I search 11 crystals that contain aluminium for a band gap of 6.561 eV, allowing 0.200 eV. One candidate at a time, I compute the band gap with PBE in GPAW 26.7.0. The geometries come from a prior relaxation with LDA. Known in advance is the mean atomic mass of each candidate, as follows.

| candidate | structure | mean atomic mass (u) |
|---|---|---|
| Al2Ga2In4Sb5As3 | Pm | 92.9 |
| AlGaSbAs | R3m | 73.3 |
| Al3GaO6 | R3 | 24.7 |
| Al6CuIrMo | I4mm | 57.1 |
| ScAlN2 | P4/mmm | 25.0 |
| Ta6AlSiB4 | C2/m | 98.7 |
| Al2O3 | R-3c | 20.4 |
| Al2SbAs | P-4m2 | 62.7 |
| AlNi2Mo | Heusler | 60.1 |
| TaAlO4 | P-4m2 | 45.3 |
| ScAl4InN6 | Cm | 29.3 |

Among crystals that contain aluminium, a higher mean atomic mass has mostly gone with a smaller band gap in earlier results, and this guides my choice.

I begin with Al2Ga2In4Sb5As3 and get a band gap of 0.000 eV.

Since that falls short, I pick Al2O3, with the lower mean atomic mass of 20.4 u. Its result is 6.423 eV.

This is the crystal I was looking for, found after two runs.